**Finding the share of Ag replaced by Li that gives AgBr (rock salt) a chosen shear modulus**

Which share of Ag replaced by Li gives AgBr (rock salt) a shear modulus of 15.6 GPa, within 0.4 GPa? We answer this with PBEsol calculations in VASP 6.6.1. The answer has to come from a fixed set of settings, because runs are possible only at 0, 25, 75 and 100 %.

The first run, at 25 %, gives 11.8 GPa. That is too low, and one run does not show which way to go, so we try 0 %. It gives 10.6 GPa.

This step takes us further from the target, so we try 75 % on the opposite side. It gives 15.5 GPa. The result matches 15.6 GPa within the tolerance, which ends the search.